Among 10 films that contain germanium, one with a work function of 3.7 eV, to within 0.1 eV, is sought. Each candidate is calculated in turn with r2SCAN in VASP 6.6.1. The table lists the mean nearest-neighbour distance of each candidate from earlier calculations.

\begin{tabular}{lrrr}
\hline
candidate & crystal structure & film & mean nearest-neighbour distance (Å) \\
\hline
In2Ge(110) & antifluorite & 11.9 Å & 2.8922 \\
TiTa2Si3Ge3(001) & C2 & 6.7 Å & 2.5814 \\
HfNiGe2(100) & Pmn2\_1 & 7.8 Å & 2.4571 \\
CaSiGe(11-20) & R3m & 5.8 Å & 2.6125 \\
Ni3Ge(111) & Cu3Au type & 4.1 Å & 2.4399 \\
Ti2SiGe(010) & C2/m & 9.1 Å & 2.6119 \\
PtIrSiGe(100) & Pmn2\_1 & 7.2 Å & 2.3730 \\
NiRuSiGe(001) & P2\_1 & 13.9 Å & 2.3733 \\
SrPd2Ge2(100) & I4/mmm & 6.6 Å & 2.6241 \\
Ge2Sn3(100) & P4/mbm & 4.0 Å & 2.9254 \\
\hline
\end{tabular}

Earlier data on films that contain germanium show that the work function is mostly smaller where the mean nearest-neighbour distance is larger. This holds for films that contain germanium and directs the search.

The first candidate is HfNiGe2(100), with a work function of 4.3 eV. The result exceeds the target. SrPd2Ge2(100), whose mean nearest-neighbour distance is larger at 2.6241 Å, follows and gives 3.7 eV. This crystal satisfies the target, and no further candidates are needed.